Which of 12 crystals of space group R-3 has a Young's modulus of 131.08 GPa, within 8.00 GPa? We calculate the Young's modulus with PBE in the unnamed plane-wave code, one candidate at a time. Previous calculations supply the volume per atom for all candidates, which the table shows.

```
candidate,volume per atom (Å³)
HfFeO3,11.88
NaNbO3,13.29
Li2TaVO6,10.10
MgTiO3,10.52
Li2NbBiO6,11.57
MgMnO3,9.92
MnNiO3,9.45
MnCoO3,9.57
HfCoO3,11.71
La2FeBiO6,14.93
Li2TaPO6,9.12
Al2O3,9.21
```

The choice follows a trend seen in earlier results for crystals of space group R-3. Those with a larger volume per atom mostly have a lower Young's modulus.

Our first choice, Al2O3, yields 305.67 GPa.

We need a lower value, so we choose NaNbO3, with a larger volume per atom of 13.29 Å³. Its result is 97.47 GPa.

That is too low, so we turn to a crystal with a smaller volume per atom: HfFeO3, with 11.88 Å³. It gives 75.28 GPa.

Contrary to the rule of thumb, HfFeO3 takes us further from the target. Clearly, the volume per atom is not all that counts. Since the value lies below the target, we move to a smaller volume per atom and take MgTiO3, at 10.52 Å³. It yields 214.36 GPa.

We fit a straight line to the last two results and read off a volume per atom of about 11.33 Å³. Next is Li2NbBiO6, whose volume per atom of 11.57 Å³ is closest. It gives 185.11 GPa.

That is too high, so we turn to a crystal with a larger volume per atom: HfCoO3, with 11.71 Å³. It gives 127.01 GPa.

This is the crystal we are looking for, so the search stops here.